To find at which uniaxial strain along z the pressure of PtSe2 (CdI2 type) comes to 0.6 GPa, within 0.1 GPa, we ran calculations with PBEsol in the unnamed plane-wave code. Only the settings -3, -2.5, -2, -1.5, -1, -0.5, +0.5, +1.5, +2 and +2.5 % can be used for the calculations.

The search begins at -2 %. The result is 1.5 GPa. With the result too high, the choice of the next setting follows from the fact that stretching a crystal lowers the pressure in it. Running +0.5 % gives -0.3 GPa. Because the target lies between the values found at -2 % and +0.5 %, the setting -1 % in between is tried. It gives 0.7 GPa. With this result inside the tolerance, the search for 0.6 GPa is complete after three runs. By interpolation between the runs, the setting for exactly 0.6 GPa is about -0.850 %.